Among 8 single layers, one is sought whose electron affinity equals 4.825 eV within 0.040 eV. Each candidate is calculated in turn with PBEsol in GPAW 26.7.0. The crystal structures were relaxed beforehand with a different method, r2SCAN.

Earlier calculations give the band gap of each candidate, as listed in the following table.

| candidate | band gap (eV) |
|---|---|
| Sb2Se3 | 0.8 |
| SnPHO3 | 4.2 |
| W2MoS6 | 1.6 |
| BiSbSe3 | 0.6 |
| BiSbS3 | 0.8 |
| BiSbTe3 | 0.8 |
| W2MoSe2S4 | 1.6 |
| Zr2HfTiS8 | 0.7 |

Among single layers, a larger band gap has mostly gone with a smaller electron affinity in earlier results, and the search makes use of this.

The search begins with SnPHO3, and the calculation gives 1.753 eV. Since the result is below the target, a crystal with a smaller band gap is chosen next. This is Sb2Se3, whose band gap is 0.8 eV, and its result is 4.248 eV. Because the last result is too low, the search moves to a crystal with a smaller band gap, namely BiSbSe3 (0.6 eV). The result is 4.850 eV. That result is within the tolerance, so this is the crystal that was sought.